Selection of a crystal by minimum optical phonon frequency from crystals with the half-Heusler structure

Which of 14 crystals with the half-Heusler structure had a minimum optical phonon frequency of 109.5 cm⁻¹, to within 7.0 cm⁻¹, was determined by calculating one candidate at a time with PET-OMAD-S in UPET. Values of the mean nearest-neighbour distance, taken from earlier calculations, were available for all candidates and are listed below.

```
candidate  mean nearest-neighbour distance (Å)
YCdPb                                    3.007
ZrCoAs                                   2.503
ZrAlAu                                   2.708
LiCdN                                    2.298
YPtBi                                    2.878
MgNiSb                                   2.603
BaClF                                    2.954
CaAuP                                    2.752
ScNiBi                                   2.669
PbClF                                    2.814
YNiBi                                    2.767
SrClF                                    2.791
NaAlGe                                   2.732
YNiSb                                    2.716
```

Among crystals with the half-Heusler structure, a larger mean nearest-neighbour distance had mostly gone with a lower minimum optical phonon frequency in earlier results, and the candidates were chosen accordingly.

ScNiBi was calculated first and gave 175.2 cm⁻¹. This was too high, so a crystal with a larger mean nearest-neighbour distance came next: PbClF, with 2.814 Å. It gave 34.0 cm⁻¹. A linear estimate through the last two results suggested a mean nearest-neighbour distance near 2.736 Å. The nearest remaining candidate, NaAlGe at 2.732 Å, yielded 236.2 cm⁻¹. A straight line through the last two results put the target at a mean nearest-neighbour distance of about 2.783 Å. Of the remaining candidates, SrClF (2.791 Å) came nearest and gave 107.0 cm⁻¹. With this result, the crystal that had been sought was found after four runs.